Among 13 crystals of four elements, one with a Debye temperature of 349.1 K is sought. The tolerance is 20.0 K. Candidates are calculated one after another with PET-MAD-S 1.6 in UPET 0.3.1.

For each candidate, the volume per atom is already known from previous calculations. The table collects these values.

| candidate | structure | volume per atom (Å³) |
|---|---|---|
| CaY4CdSe8 | F-43m | 29.833 |
| RbKSr2Cl6 | Cmmm | 33.677 |
| Nb2Mo2Si7Ge | P4mm | 14.069 |
| Cd5HgTeSe5 | Cm | 30.023 |
| Al5AgWMo | P4/mmm | 15.314 |
| ZrHf2Ti2N5 | R3m | 10.908 |
| Cd2HgSeS2 | Cm | 26.753 |
| ZrHfVN3 | P3m1 | 10.841 |
| WMoSiC | Pmm2 | 12.920 |
| Zr2Hf2CN3 | R-3m | 12.125 |
| Y2ScAlN4 | P2/m | 12.288 |
| Al3GaSb2As2 | P3m1 | 26.088 |
| Ca3Hf3Ge2C2 | P-4m2 | 19.499 |

Among crystals of four elements, a larger volume per atom mostly goes with a lower Debye temperature. The search uses this to pick candidates. Candidate 1 is CaY4CdSe8, with a Debye temperature of 192.8 K. The result is too low. So the search turns to a smaller volume per atom. The choice is Al3GaSb2As2, at 26.088 Å³. Its result is 306.7 K. The value is below the target. The next candidate should have a smaller volume per atom. Al5AgWMo has 15.314 Å³, and it gives 479.7 K. Too high a value calls for a larger volume per atom. The next candidate is Ca3Hf3Ge2C2, at 19.499 Å³. The result is 362.5 K. The tolerance is met. The search ends after four runs.